## Identification of a crystal with a specified formation energy among crystals that contain zinc

Among 12 crystals that contain zinc, a crystal is sought whose formation energy is -1.5908 eV/atom, to within 0.0600 eV/atom. For this purpose the formation energy is calculated candidate by candidate with PBEsol using CP2K.

For each candidate, the volume per atom has already been calculated. The values are given below.

```
candidate          volume per atom (Å³)
CdZnS2 (R3m)                      22.20
Mg3ZnSe4 (P-43m)                  25.89
K2ZnC2O6 (R-3m)                   12.18
ZnPdPb2 (Pmm2)                    23.90
ZnIn2Pd (Pmm2)                    18.62
MgZnSn2O6 (R3)                    11.80
Ca3ZnO (Pm-3m)                    22.10
MgZn2O3 (P3m1)                    11.93
BaCa7Zn4S12 (Pm)                  21.53
MgZn2Te3 (I-4m2)                  30.19
MgZn2S3 (I-4m2)                   20.39
ZnAg2SnTe4 (Aem2)                 32.41
```

Among crystals that contain zinc, earlier results indicate that the formation energy is mostly higher where the volume per atom is larger. The candidates are selected with this in mind.

The search begins with MgZn2Te3, and its formation energy is found to be -0.4872 eV/atom.

A crystal with a smaller volume per atom is needed because the last value is too high. The choice falls on ZnIn2Pd (volume per atom 18.62 Å³), which gives -0.1678 eV/atom.

The result obtained for ZnIn2Pd does not follow the expected trend and moves away from the target. Hence the volume per atom is not all that counts, and additional candidates are calculated. To lower the result, a crystal with a smaller volume per atom is required, and MgZnSn2O6, with 11.80 Å³, is selected. It gives -1.7323 eV/atom.

If the last two results are joined by a straight line, the target corresponds to a volume per atom of about 12.42 Å³. Among the remaining crystals, K2ZnC2O6, at 12.18 Å³, lies nearest. It yields -1.6135 eV/atom.

Since this value lies within the tolerance, the crystal is identified as the one that was sought, four runs having been made in all.